We seek the biaxial strain in the (001) plane at which the density of RbAu (CsCl type) reaches 7.21 g/cm³ within 0.02 g/cm³, using calculations with PBEsol in GPAW. Runs exist for -4.5, -3, -1.5 and 0 % and for no other setting.

We start at 0 %, which gives 7.17 g/cm³.

-1.5 % is chosen next because the value is too low and stretching a crystal usually lowers its density. It gives 7.27 g/cm³. No setting meets the tolerance. The target 7.21 g/cm³ lies between the results for the neighbouring settings -1.5 % and 0 %, and neither is close enough. The closest is 0 %, with 7.17 g/cm³. Linear interpolation reaches the target at about -0.6 %.